Which of 11 crystals of space group I4/mmm that contain nickel has a net spin moment per atom of 1.529 μB, within 0.050 μB? To find out, the net spin moment per atom was calculated for one candidate after another with PBE in FLEUR.

The table below lists the density of states near the Fermi level of each candidate, taken from earlier calculations.

\begin{tabular}{lr}
\hline
candidate & DOS within 0.2 eV of the Fermi level (states/eV per atom) \\
\hline
Fe2Ni & 0.81 \\
Ni3Pd2 & 1.56 \\
MnFe3Ni4 & 0.93 \\
Fe4Ni & 1.04 \\
TiAl2Ni & 1.04 \\
GdNi2Ge2 & 0.74 \\
FeNi3 & 1.01 \\
Co3Ni2Pt2 & 1.28 \\
FeNi2 & 0.82 \\
Fe2Ni5Ir & 0.86 \\
Fe2Ni3 & 1.00 \\
\hline
\end{tabular}

Earlier results for crystals of space group I4/mmm that contain nickel show that those with a higher density of states near the Fermi level mostly have a smaller net spin moment per atom, and this was used to guide the choice of candidates.

The search started with Fe2Ni, giving a net spin moment per atom of 1.872 μB. The value is above the target, so the next candidate has a higher density of states near the Fermi level. This is MnFe3Ni4 (0.93 states/eV per atom), which gives 1.682 μB. Since the result is too high, I moved to Fe2Ni3, whose density of states near the Fermi level is higher at 1.00 states/eV per atom, and this gives 1.501 μB. This lies close enough to the target of 1.529 μB, so the search ended with this crystal after three runs.